Finding a crystal with a given mean nearest-neighbour distance among crystals that contain copper

Among 13 crystals that contain copper, we looked for a mean nearest-neighbour distance of 1.98 Å, within 0.03 Å. The mean nearest-neighbour distance was computed with SevenNet-l3i5 in SevenNet for one candidate at a time.

The table lists the mean atomic mass of each candidate, which was already known.

| candidate | mean atomic mass (u) |
|---|---|
| GaCd4CuO6 (P2/m) | 57 |
| ZnCuO2 (R3m) | 40 |
| CrInFeCu (P4mm) | 72 |
| Ga2Cu (P4/mmm) | 68 |
| KCu7O4 (C2/m) | 46 |
| Li2Mn3CuO8 (R-3m) | 26 |
| ZnCu2GeTe4 (Ama2) | 97 |
| AlNiCuIr (R3m) | 85 |
| CdCu2SnTe4 (I-42m) | 109 |
| Al5CuRu (P-6m2) | 43 |
| Al3CuRh (P-3m1) | 49 |
| Ni3Cu3Sn2 (R-3m) | 76 |
| Co4NiCu2Pt (P2/m) | 77 |

Earlier results for crystals that contain copper show that those with a higher mean atomic mass mostly have a larger mean nearest-neighbour distance. We used this to guide the choice.

CdCu2SnTe4 was calculated first. It gives 2.67 Å.

The value is too high. The next candidate, Al3CuRh, has a lower mean atomic mass of 49 u and gives 2.48 Å.

The result exceeds the target. Li2Mn3CuO8, with its lower mean atomic mass of 26 u, gives 1.96 Å.

The search ends with Li2Mn3CuO8, which gives 1.96 Å, after three runs.